At which share of Mo replaced by W does the density of MoS2 (R3m) come to 5.229 g/cm³, within 0.100 g/cm³? Runs with PBE+D3(BJ) in VASP were made to find out. The set of settings was fixed in advance at 0, 33.3, 66.7 and 100 %, so runs could be made at these values only.

The search began at 66.7 %, which gave 6.994 g/cm³. Too high so far. One run alone could not show the direction, and a second was made at 33.3 %, with 6.080 g/cm³. The last two runs, joined by a straight line, met the target near 2 %. The next run used 0 %, as near as was available, and gave 5.160 g/cm³. The value lay within the tolerance, which ended the search.